### Matching a required band gap within crystals that contain hafnium

Among 9 crystals that contain hafnium, we look for one whose band gap equals 1.356 eV within 0.040 eV. VASP calculates the band gap at the LAK level for one candidate at a time. We relax all structures with r2SCAN+D3(BJ) before these calculations. The mean atomic mass is known beforehand for each candidate:

| candidate | structure | mean atomic mass (u) |
|---|---|---|
| ZrHfSnSe6 | P3m1 | 96 |
| HfSe2 | CdI2 type | 112 |
| ZrHfSnTe6 | P3m1 | 128 |
| Zr2HfSnSe8 | Cm | 93 |
| Hf2TiS6 | C2/m | 66 |
| HfSnTe3S | Pm | 119 |
| HfSnTe2S2 | P2/m | 103 |
| ZrHf4Se10 | C2/m | 106 |
| Zr3HfS8 | C2/m | 59 |

Among crystals that contain hafnium, those with a higher mean atomic mass mostly have a smaller band gap, according to earlier results. We use this to choose the next candidate.

The search begins with HfSnTe3S. Its band gap comes out at 0.000 eV. The value undershoots, so we select Zr3HfS8, whose mean atomic mass of 59 u is lower. This gives 1.370 eV. This crystal satisfies the target of 1.356 eV within the tolerance, and the search closes after two runs.